**A search of crystals of space group Pc for a given bulk modulus**

We seek, among 9 crystals of space group Pc, a crystal whose bulk modulus is 255 GPa to within 7 GPa. Each candidate is calculated in turn using PET-OMat-S in UPET. Earlier calculations give the following values of mean nearest-neighbour distance for the candidates.

| candidate | mean nearest-neighbour distance (Å) |
|---|---|
| CoNi2PdPt | 2.5543 |
| AlGaInAs3 | 2.5092 |
| Nb4SbAsN2 | 2.2770 |
| CsRbBr8 | 2.7587 |
| La2ZnAg2Sn | 2.8560 |
| TaNbP2 | 2.5378 |
| Li2AlGaTe4 | 2.6828 |
| Zn2SiGeN4 | 1.8466 |
| Fe3CoB4 | 1.9675 |

In earlier results for crystals of space group Pc, crystals with a larger mean nearest-neighbour distance mostly have a lower bulk modulus. This rule, which applies to crystals of space group Pc, directs the search. We begin with CoNi2PdPt and obtain 196 GPa. This is too low, so a crystal with a smaller mean nearest-neighbour distance is tried next: Nb4SbAsN2, whose mean nearest-neighbour distance is 2.2770 Å. It gives 162 GPa. Contrary to the expected trend, Nb4SbAsN2 lies further from the target. The mean nearest-neighbour distance alone does not decide the outcome, and we proceed. Since the result falls short of the target, the next candidate is Fe3CoB4, with a smaller mean nearest-neighbour distance of 1.9675 Å. Its result is 253 GPa. The result meets the target of 255 GPa, so this is the crystal that was looked for.